For Zr2HfTiN4 (Pmm2), the volume per atom is to reach 10.95 Å³, within 0.05 Å³. The biaxial strain in the (001) plane needed for this is found with r2SCAN calculations in VASP 6.6.1. Values can be obtained at -3, -1.5, 0, +1.5 and +3 %, but not in between.

At 0 %, the first run gives 11.36 Å³.

The result so far is too high. Since stretching a crystal usually gives it more volume, the next setting is −3 %. It gives 10.92 Å³. That is within the tolerance, so no further run is needed.